The goal is to find the biaxial strain in the (0001) plane that brings the minimum direct gap of NaTaN2 (R-3m) to 3.17 eV, with a tolerance of 0.01 eV. Each run is an HSE06@PBE calculation in GPAW. For the geometry, we used structures that had already been relaxed with PBEsol. Keep in mind that runs exist for 0, +1.5, +3 and +4.5 % only.

At +3 %, the first calculation gives 3.04 eV.

Too low so far. Since one run says nothing about the direction, we add a run at +4.5 %. It gives 2.98 eV.

From a straight line through the last two points, the target should lie near -0.2 %. The closest setting we can use is 0 %, and there the result is 3.17 eV.

We are within the tolerance now, so the search stops here after three runs.